In this search, the setting that changes is the share of N replaced by C, and the goal is a formation energy of -0.2792 eV/atom for Ta3Nb4VN8 (Cm), within 0.0500 eV/atom. All runs use r2SCAN in the unnamed plane-wave code. Only the following settings can be computed: 0, 25, 62.5, 75 and 100 %.

The first run, at 0 %, gives -1.3169 eV/atom.

The first run already used a setting at one end of the available range, and its result came out too low. That leaves only settings on one side to try, so the next run uses 25 %. It gives -1.0727 eV/atom.

Still short of the target, we push on to 62.5 %. The run there yields -0.6652 eV/atom.

Following a straight line through the latest two runs leads to roughly 98 %. At 100 %, the closest setting, the value is -0.2511 eV/atom.

The target of -0.2792 eV/atom has now been reached closely enough, and the search finishes after four runs.